Which of 10 sheets that contain tungsten has an electron affinity of 3.90 eV, within 0.05 eV, is determined with r2SCAN+D3(BJ) in the unnamed plane-wave code, the electron affinity being calculated for one candidate at a time. The mean nearest-neighbour distance of each candidate is known from earlier calculations and is listed below.

| candidate | form | mean nearest-neighbour distance (Å) |
|---|---|---|
| WMoO4 | 2 layers | 2.018 |
| WTeSe | 2 layers | 2.600 |
| WMoTe4 | single layer | 2.720 |
| WSeS | 4 layers | 2.443 |
| WMoSe2S2 | 5 layers | 2.442 |
| WMo2S6 | single layer | 2.401 |
| HfW2O8 | 2 layers | 1.789 |
| WS2 | single layer | 2.406 |
| Cu2WS4 | 3 layers | 2.250 |
| WMoTe2S2 | single layer | 2.507 |

Among sheets that contain tungsten, a smaller electron affinity is mostly seen where the mean nearest-neighbour distance is larger, according to earlier results. This guides the selection. An electron affinity of 5.50 eV is obtained for the first candidate, WMoO4. The result exceeds the target, and a candidate with a larger mean nearest-neighbour distance is therefore chosen, namely WMoTe4 (2.720 Å). It yields 3.77 eV. Linear estimation from the last two results gives a mean nearest-neighbour distance of about 2.667 Å. The nearest remaining candidate, WTeSe (2.600 Å), is calculated and gives 3.64 eV. With WTeSe, the search moves away from the target despite the rule of thumb, indicating that the mean nearest-neighbour distance is not all that counts. Further candidates are considered. As the value is too low, WSeS is calculated next, its mean nearest-neighbour distance being smaller at 2.443 Å. The result is 3.89 eV. The target is met by this crystal, so no further candidates are examined.